At which share of S replaced by Te does the lattice parameter c of ZnS (wurtzite) come to 6.28 Å, within 0.01 Å? I answered this with calculations using PET-OMat-S+D3(BJ) in UPET. Only 0, 5.56, 12.5 and 25 % can be used as settings.

The first run, at 12.5 %, gives 6.34 Å. The value is too high. Since one run alone does not indicate the direction, I tried 25 % next and obtained 6.48 Å. Drawing a straight line through the two most recent results puts the target at roughly 7.1 %. The nearest setting I can use is 5.56 %. It gives 6.28 Å. That is close enough to the target of 6.28 Å, and no further runs were needed.